We want the strain along [100] under uniaxial stress at which Ba2SrTi3O9 (Amm2) has a mean nearest-neighbour distance of 2.0583 Å, to within 0.0007 Å. The runs use MACE-MPA-0 in MACE 0.3.16. The available settings are -2.25, -1.5, -0.75 and 0 %. There are no runs at any other setting.

Starting point: 0 %, which gives 2.0627 Å. The value so far is too high. Since stretching a crystal usually moves its atoms apart, the next setting to try is -1.5 %, on the side that this points to. It gives 2.0538 Å. A straight line through the last two runs reaches the target at about -0.74 %. The nearest available setting is -0.75 %, which gives 2.0585 Å. This lies within the tolerance of the target, and the search is done.